The question is which of 8 crystals of space group P31m has a minimum optical phonon frequency of 59 cm⁻¹, within 2 cm⁻¹. I calculate the minimum optical phonon frequency with PBE in the unnamed code, one candidate at a time. I collected the volume per atom of the candidates from earlier calculations in the following table.

\begin{tabular}{lr}
\hline
candidate & volume per atom (Å³) \\
\hline
Zn3Cd3TeSe3S2 & 26.269 \\
Al5GaP6 & 20.887 \\
Ga6Sb3As2P & 26.292 \\
Al6Sb3As2P & 26.195 \\
In6Sb3As2P & 32.415 \\
In6SbAs2P3 & 29.027 \\
Zn6Te2SeS3 & 23.708 \\
AlGa5N6 & 11.568 \\
\hline
\end{tabular}

Earlier results for crystals of space group P31m show that those with a larger volume per atom mostly have a lower minimum optical phonon frequency. This relation guides the choice among the candidates.

The first calculation, for Ga6Sb3As2P, gives a minimum optical phonon frequency of 47 cm⁻¹.

The value lies below the target, which points to a smaller volume per atom. The next candidate is Al6Sb3As2P, with 26.195 Å³, and it yields 60 cm⁻¹.

The result meets the target value 59 cm⁻¹, so this is the crystal I was looking for.